## Adjustment of the strain normal to the plane of Si4Sn (Cm) through the biaxial strain in the (010) plane

The question addressed here is which biaxial strain in the (010) plane yields a strain normal to the plane of -0.376 % for Si4Sn (Cm), within 0.080 %. It is answered by GFN1-xTB calculations in tblite 0.8.0. Only the settings -1, -0.5, +0.5 and +1 % could be sampled in the runs.

The first calculation, at -1 %, gives 0.801 %.

It is known that a crystal that is stretched in a plane usually gets thinner across it. With the value so far too high, -0.5 % was therefore calculated next, giving 0.390 %.

A linear estimate from the last two runs places the target at about +0.43 %. The calculation is therefore performed at +0.5 %, the closest available setting, and yields -0.377 %.

This is within the tolerance of the target, -0.376 %, and the search was ended after three runs.